### Matching a set shear modulus within a group of crystals of space group R3c

Which of 10 crystals of space group R3c has a shear modulus of 65.2 GPa, within 2.0 GPa? The shear modulus is calculated for one candidate at a time, with MACE-MPA-0 in MACE. The formation energy of every candidate is known from earlier calculations. It is listed in the following table.

| candidate | formation energy (eV/atom) |
|---|---|
| LiTaO3 | -2.88 |
| MgPbO3 | -1.76 |
| NaBiO3 | -1.25 |
| MgHfO3 | -3.34 |
| ScGaO3 | -2.80 |
| ScAlO3 | -3.39 |
| CdSnO3 | -1.56 |
| AlBiSe3 | -0.50 |
| LiBiO3 | -1.36 |
| ScInO3 | -2.68 |

Among crystals of space group R3c, a higher formation energy mostly goes with a lower shear modulus, according to earlier results. The search made use of this. The first calculation, for AlBiSe3, gives 13.1 GPa. This lies below the target. A lower formation energy is needed. ScInO3 has -2.68 eV/atom and gives 71.4 GPa. This exceeds the target. MgPbO3 is chosen next, since its formation energy of -1.76 eV/atom is higher. The result is 64.3 GPa. This crystal is therefore the one sought.